The question addressed here is which of 15 films that contain calcium has a surface energy of 0.5 J/m², within 0.1 J/m². The surface energy is calculated for one candidate at a time with r2SCAN in the unnamed plane-wave code.

Earlier calculations provide the mean nearest-neighbour distance of each candidate, as listed in the following table.

```
candidate         crystal structure    film  mean nearest-neighbour distance (Å)
SrCaZn4P4(010)                 C2/m   4.0 Å                                 2.45
CaZnNiP2(100)                 I-4m2   5.8 Å                                 2.42
CaEu(11-20)                 WC type  11.7 Å                                 3.83
CaMgGe(110)            half-Heusler   9.6 Å                                 2.82
SrCa4O5(010)                   C2/m   6.8 Å                                 2.25
SrCaSb(100)                  I4/mmm   7.2 Å                                 3.28
CaMg2Sb2(10-11)               P-3m1   7.1 Å                                 2.81
CaSiGe(11-20)                   R3m   9.8 Å                                 2.60
SrCaTe2(110)                 P4/mmm  12.9 Å                                 3.21
Ca2PN3(001)                    Cmce  16.8 Å                                 1.89
CaRu2O6(11-20)                P-31m   7.8 Å                                 1.90
Ca2SnO4(100)                   Pbam   5.7 Å                                 2.11
Sr2Ca2BiSbO(100)               I4mm   9.5 Å                                 2.73
Ca2InN(001)                    Cmcm  10.0 Å                                 2.49
SrCaCu2P2(11-20)              P-3m1   6.0 Å                                 2.48
```

Among films that contain calcium, previous calculations indicate that a larger mean nearest-neighbour distance generally accompanies a lower surface energy. The search is directed accordingly.

1. The first candidate is SrCaCu2P2(11-20), and its surface energy comes out at 1.2 J/m².
2. The value lies above the target. The next candidate is therefore SrCaSb(100), with a larger mean nearest-neighbour distance of 3.28 Å, and its calculation yields 0.7 J/m².
3. The last two results, taken along a straight line, suggest a mean nearest-neighbour distance near 3.60 Å. Among those not yet calculated, CaEu(11-20) comes closest at 3.83 Å. Its result is 0.5 J/m².

This crystal thus satisfies the condition of the search, which ends here.